# SiO2 (P4_12_12): setting the electron affinity by way of the thickness of a film with (001) faces

The question here is at which thickness of a film with (001) faces the electron affinity of SiO2 (P4_12_12) reaches 4.30 eV, within 0.01 eV, and we answer it with r2SCAN+D4 calculations in VASP. All crystal structures had been relaxed with PBE before these calculations were run. Now, runs can be done at 7.1, 8.9, 10.7 and 12.4 Å, but not at any other setting.

First we try 12.4 Å. That gives 4.22 eV.

An extreme setting was tried first, and its value is too low. The search therefore moves to the remaining side, starting with 8.9 Å, which yields 4.30 eV.

That is within the tolerance of the target, so the search stops here.